# Finding the biaxial strain in its plane at which HgSbSeS2 (single layer) reached a chosen minimum direct gap

Using PBEsol in VASP, we searched for the biaxial strain in its plane at which the minimum direct gap of HgSbSeS2 (single layer) came to 1.08 eV, within 0.01 eV. The only settings at which runs could be carried out were 0, +0.8, +1.6 and +3.2 %.

At +1.6 %, the first calculation gave 1.12 eV. The value was above the target. Since one run could not show the direction, a second run was made at +0.8 %, which gave 1.08 eV. This was within the tolerance of the target, so the search ended.